To establish the biaxial strain in the (001) plane at which the in-plane stress of LiCrS2 (C2/m) equaled -2.6 GPa to within 0.3 GPa, a series of PBEsol calculations was run in VASP. Only the settings -1.6, -0.8, +0.8 and +1.6 % were available for the calculations.

The starting point was +0.8 %, with a result of 1.3 GPa. The next step followed from the fact that more stretching needs more tensile stress. Given that the value so far was too high, -0.8 % was evaluated and produced -1.3 GPa.

A linear estimate from the last two runs placed the target near -1.60 %. The run at -1.6 %, the closest available setting, yielded -2.7 GPa. The target of -2.6 GPa was thus met within the tolerance, and no further runs were made.